Calculations with PBE in VASP are used, one candidate at a time, to find which of 9 crystals of space group P3m1 that contain chlorine reaches a density of 4.688 g/cm³, allowing 0.100 g/cm³.

The mean atomic mass of every candidate is already known and is listed below.

| candidate | mean atomic mass (u) |
|---|---|
| NaAu2Br2Cl | 102.0 |
| LiAgCl2 | 46.4 |
| Cs3BiSbCl9 | 74.9 |
| Na2LiBr2Cl | 41.4 |
| LiAgBrCl | 57.5 |
| K2CuBr2Cl | 56.2 |
| Ag4Au2BrCl5 | 90.2 |
| LiAuCl2 | 68.7 |
| Mg2PCl | 28.8 |

Earlier results for crystals of space group P3m1 that contain chlorine show that those with a higher mean atomic mass mostly have a higher density, and this guides the choice of candidates. First to be calculated is LiAgCl2, which comes out at 3.175 g/cm³. That is too low, so a crystal with a higher mean atomic mass is chosen next: LiAuCl2, whose mean atomic mass is 68.7 u. It gives 4.836 g/cm³. Since the result lies above the target, the next candidate should have a lower mean atomic mass. The crystal LiAgBrCl, with 57.5 u, gives 3.623 g/cm³. After three runs, the closest result remains that of LiAuCl2, at 4.836 g/cm³. The search rule and the values obtained so far indicate that the wanted crystal has a mean atomic mass between 57.5 u and 68.7 u, and as no untried candidate lies in that range, the search ends without a match.